The aim is an ionisation energy of 5.11 eV (within 0.08 eV) among 13 films with (010) faces that contain nitrogen. LDA calculations in CP2K 2026.2 treat one candidate at a time. All structures had previously been relaxed at the PBEsol level. As a starting point, the table below gives the band gap of each candidate from earlier calculations.

<table>
<tr><th>candidate</th><th>crystal structure</th><th>film</th><th>band gap (eV)</th></tr>
<tr><td>B4PN3(010)</td><td>Cm</td><td>5.4 Å</td><td>2.52</td></tr>
<tr><td>YGa2InN4(010)</td><td>–</td><td>12 Å, Y at the surface</td><td>0.70</td></tr>
<tr><td>Ga3AlN4(010)</td><td>Cm</td><td>7.9 Å</td><td>1.94</td></tr>
<tr><td>Al2In2AsN3(010)</td><td>Cm</td><td>8.8 Å</td><td>0.55</td></tr>
<tr><td>MgSiN2(010)</td><td>Pna2_1</td><td>12.9 Å</td><td>3.00</td></tr>
<tr><td>B2AsN(010)</td><td>C2/m</td><td>6.6 Å</td><td>0.36</td></tr>
<tr><td>Si2N2O(010)</td><td>Cmc2_1</td><td>11.0 Å</td><td>3.41</td></tr>
<tr><td>TiSiN2O(010)</td><td>Cc</td><td>11.6 Å</td><td>1.82</td></tr>
<tr><td>Y2Sc2InN5(010)</td><td>Immm</td><td>9.3 Å</td><td>0.64</td></tr>
<tr><td>ScInN2(010)</td><td>C2/m</td><td>6.5 Å</td><td>0.31</td></tr>
<tr><td>GaAl3N4(010)</td><td>Cm</td><td>4.7 Å</td><td>1.82</td></tr>
<tr><td>GaInN2(010)</td><td>Cm</td><td>5.0 Å</td><td>0.59</td></tr>
<tr><td>Al3InN4(010)</td><td>Cm</td><td>8.0 Å</td><td>1.62</td></tr>
</table>

Among films with (010) faces that contain nitrogen, a larger band gap has mostly gone with a higher ionisation energy in earlier results. The choice of candidates follows this trend. The calculation for GaInN2(010) comes first and returns 5.69 eV. Since the value is too high, ScInN2(010) is tried next, having a smaller band gap of 0.31 eV. It yields 4.72 eV. From a straight line through the two latest points, the target lies near a band gap of 0.42 eV. We calculate B2AsN(010), at 0.36 eV, and obtain 5.17 eV. Since this agrees with the target of 5.11 eV, the search ends with this crystal.